Question: at which strain along [100] under uniaxial stress does the transverse strain of IrCS4 (P2_1/c) reach -0.100 %, within 0.020 %? Calculations with PBEsol in Quantum ESPRESSO answer it. Only the settings -1.5, -0.75, +0.75 and +1.5 % are available for runs.

A first run at -0.75 % yields 0.078 %.

The result so far is too high. As a crystal that is stretched in one direction usually shrinks across it, the search moves to +0.75 %, which yields -0.089 %.

With -0.089 %, the setting +0.75 % meets the target of -0.100 %.